## Choosing the strain along [1-100] under uniaxial stress at which Pb5SeS4 (R-3m) attains a required volume per atom

At which strain along [1-100] under uniaxial stress does the volume per atom of Pb5SeS4 (R-3m) reach 27.922 Å³, to within 0.010 Å³? Calculations with MACE-MPA-0 in MACE 0.3.16 are used to find out. The choice of settings is limited to -0.8, 0, +0.8 and +1.6 %, and no further values can be calculated.

The first run, at 0 %, gives 27.844 Å³. The current value is too low. It is known that stretching a crystal usually gives it more volume, so the appropriate next step is +0.8 %, for which the value is 27.920 Å³. This is within the tolerance of the target, and the search is complete.